### Matching a target longitudinal speed of sound within crystals of three elements

Looking among 12 crystals of three elements for a longitudinal speed of sound of 5.104 km/s within 0.200 km/s. Longitudinal speed of sound is calculated for one candidate at a time, with PBEsol in the unnamed code. Each candidate already has a calculated mean nearest-neighbour distance, listed below.

| candidate | structure | mean nearest-neighbour distance (Å) |
|---|---|---|
| TiAl5Co | P4/mmm | 2.51 |
| Ti2WSi2 | P4/mbm | 2.46 |
| NbRhIr2 | P4/mmm | 2.73 |
| TaAlCu2 | P4/mmm | 2.57 |
| GaRh3Ge2 | P6/mmm | 2.52 |
| HfTiGe2 | P-6m2 | 2.74 |
| NaBiSe2 | R-3m | 2.96 |
| Cs2ZrI6 | Fm-3m | 3.12 |
| ZrHf2N | Cmmm | 2.22 |
| Hf3InN4 | Pm-3m | 2.28 |
| Cd5Te4Se | R3m | 2.76 |
| Ta5Nb3N8 | Amm2 | 2.19 |

The choice is guided by earlier results for crystals of three elements: where the mean nearest-neighbour distance is larger, the longitudinal speed of sound is mostly lower.

1. First candidate: Cs2ZrI6, longitudinal speed of sound 1.980 km/s.
2. The result is too low, so TaAlCu2 follows, its mean nearest-neighbour distance smaller at 2.57 Å. Result 5.080 km/s.

It is within tolerance, so this is the crystal sought.